Using SevenNet and SevenNet-0, we search for the biaxial strain in the (001) plane at which La4SeSO4 (P2/m) reaches a density of 5.869 g/cm³ within 0.010 g/cm³. Calculations are available only at the following settings: 0, +1.2, +2.4 and +3.6 %.

We begin at +3.6 % and obtain 5.719 g/cm³.

Recall that stretching a crystal usually lowers its density. The value so far being too low, the next run takes +1.2 %, and the result is 5.866 g/cm³.

This is within the tolerance, so the search ends.